We have 15 crystals that contain oxygen to choose from. We want one with a band gap of 2.503 eV, give or take 0.100 eV. Each candidate is calculated in turn with LDA in ABINIT 10.8.3. Here is the mean nearest-neighbour distance of each candidate, as found in earlier calculations.

| candidate | structure | mean nearest-neighbour distance (Å) |
|---|---|---|
| NaNbO3 | R3m | 2.0058 |
| Li8GeO6 | P6_3cm | 1.8510 |
| AlBiO3 | R3c | 1.9597 |
| Sr2TeO | P4/mmm | 3.0040 |
| Hf3SiO8 | Immm | 1.8877 |
| SrCaZr2O6 | Imm2 | 2.1249 |
| HfPbSO2 | P4/mmm | 2.2914 |
| TiGeO4 | F-43m | 1.7332 |
| TiO2 | rutile | 1.9275 |
| Ta2PbO6 | P-31m | 2.0280 |
| CaSnO3 | cubic perovskite | 2.1564 |
| Li2SeO3 | Cc | 1.7799 |
| SrCaHf2O6 | P4/mmm | 2.1773 |
| ScAlO3 | R3c | 1.8899 |
| YScO3 | R3c | 2.0705 |

Among crystals that contain oxygen, a larger mean nearest-neighbour distance mostly goes with a smaller band gap, according to earlier results. That helps us pick the next candidate.

1. First up is HfPbSO2, with a band gap of 1.240 eV.
2. That is too low. So next we pick a crystal with a smaller mean nearest-neighbour distance: AlBiO3, at 1.9597 Å. It gives 2.780 eV.
3. Using a straight line through the last two results, we aim for a mean nearest-neighbour distance near 2.0194 Å. The best match left is Ta2PbO6, at 2.0280 Å. It gives 2.547 eV.

That is close enough to 2.503 eV. This crystal is the one we wanted.